## Adjustment of the minimum direct gap of Si2N2O (Cmc2_1) through the pressure

Calculations with LDA, performed in Quantum ESPRESSO 7.5, are used to find the pressure that brings the minimum direct gap of Si2N2O (Cmc2_1) to 5.680 eV within 0.050 eV. Runs can be carried out at 0, 4, 8 and 12 GPa and at no other settings.

A first run at 0 GPa gives 5.015 eV. A value that was too low was obtained at the extreme setting used first, so that only one side of the range was left to be searched. The calculation with 4 GPa gave 5.331 eV. Assuming a linear dependence between the last two points, the target would be reached at about 8.4 GPa. At 8 GPa, the nearest setting available, 5.707 eV is obtained. The target value, 5.680 eV, is thus reached within the tolerance, and the search was stopped.